At what share of S replaced by Se does the mean nearest-neighbour distance of FeS2 (Pnnm) reach 2.245 Å, to within 0.007 Å? We answer this with calculations using PBE in Quantum ESPRESSO. Calculations can only be run at the following settings: 0, 25, 50, 75 and 100 %.

The first run, at 100 %, gives 2.367 Å.

At the extreme setting the value is too high. With no setting further out to try, the search has to continue on the opposite side, and 75 % is the next candidate. Its result is 2.312 Å.

A linear estimate from the last two runs puts the target at about 45 %. The nearest setting we can use is 50 %, giving 2.281 Å.

A straight line through the last two runs reaches the target at about 21 %. The nearest available setting is 25 %, which gives 2.249 Å.

This is within the tolerance, so the search stops here.